**The volume per atom needed for a given pressure of SnTe (rock salt)**

At which volume per atom does the pressure of SnTe (rock salt) reach 1.3 GPa, within 0.2 GPa? Calculations with revPBE+D3(BJ) in the unnamed code answer the question. Calculations are available only at 30.03, 30.655, 31.907 and 33.158 Å³.

The search begins at 31.907 Å³, which gives -1.6 GPa. The value found up to this point is too low. A smaller volume means a higher pressure, so the search moves to 30.655 Å³, where the result is 0.2 GPa. A straight line through the last two runs reaches the target at about 29.89 Å³. The nearest available setting is 30.03 Å³, which gives 1.2 GPa. The target is reached within the tolerance, and the search finishes here.